This entry documents a search for the pressure at which Zn3SeS2 (P3m1) attains a mean nearest-neighbour distance of 2.340 Å (tolerance 0.002 Å), using Stillinger-Weber in LAMMPS. Calculations are available only at the following settings: 0, 1.5, 3 and 6 GPa.

The search begins at 0 GPa, where the result is 2.365 Å. As pressure usually brings the atoms closer together, and the value obtained so far was too high, the search continued with 1.5 GPa. The result was 2.352 Å.

A linear estimate from the last two results places the target near 2.9 GPa. The closest setting, 3 GPa, gives 2.341 Å. This is within the tolerance, and the search ends here.